## Choosing the biaxial strain in the (001) plane to tune the volume per atom of TaWCN (Pm)

Using the unnamed code and PBEsol, we sought the biaxial strain in the (001) plane at which the volume per atom of TaWCN (Pm) comes to 10.876 Å³, with a tolerance of 0.050 Å³. No setting other than 0, +1.5, +3 and +4.5 % can be run.

The run at 0 % comes first and gives 10.540 Å³. The current value is too low. Stretching a crystal usually gives it more volume, so +3 % is the next choice, and it gives 11.032 Å³. A straight line through the last two runs reaches the target near +2.0 %. The nearest available setting, +1.5 %, gives 10.787 Å³. The search ends without a match. The target, 10.876 Å³, lies between the results for the neighbouring settings +1.5 % and +3 %, yet both miss it by more than the tolerance. +1.5 % comes closest, at 10.787 Å³. Linear interpolation puts the target near +2.0 %.